For MgZnO2 (Pm), the biaxial strain in the (001) plane is sought at which the volume per atom equals 11.77 Å³ within a tolerance of 0.02 Å³. The calculations use MACE-MPA-0+D3(BJ) in MACE. At settings other than -2.25, -1.5, -0.75 and 0 %, no runs could be done.

The search begins at 0 %, where the result is 11.98 Å³. It is known that stretching a crystal usually gives it more volume. With the current value too high, the search therefore moves to -1.5 %, where the result is 11.82 Å³.

Drawing a straight line through the two most recent results gives an estimate of about -1.97 %. At the nearest available setting, -2.25 %, the value is 11.74 Å³. The search ends without a setting that satisfies the tolerance. The results for -2.25 % and -1.5 %, which are neighbours in the available range, enclose the target of 11.77 Å³. The closer one belongs to -2.25 % and equals 11.74 Å³. The linear estimate for the target is -1.97 %.

For reference, the complete sequence of runs is given below.

| strain (%) | volume per atom (Å³) |
|---|---|
| 0 | 11.98 |
| -1.5 | 11.82 |
| -2.25 | 11.74 |